### Tuning the band gap of TiGeO4 (Pmmm) through the strain along [100] under uniaxial stress

The aim of this part of the work was to locate the strain along [100] under uniaxial stress for which the band gap of TiGeO4 (Pmmm) equals 1.198 eV within a tolerance of 0.010 eV. The calculations were carried out with PBE in VASP 6.6.1. Since runs are possible only at -2, -1, 0, +1 and +2 %, the answer is restricted to these values.

At +2 %, the initial run gives 1.171 eV.

With the first run at the edge of the range giving too low a value, the search could continue in one direction only, and the run at +1 % then gave 1.234 eV. Between the neighbouring settings +1 % and +2 % the result passes the target of 1.198 eV, yet neither setting gives a value within the tolerance, so the search concluded without a match. The nearer result belongs to +2 % (1.171 eV), and interpolating linearly suggests the target would be met at about +1.6 %.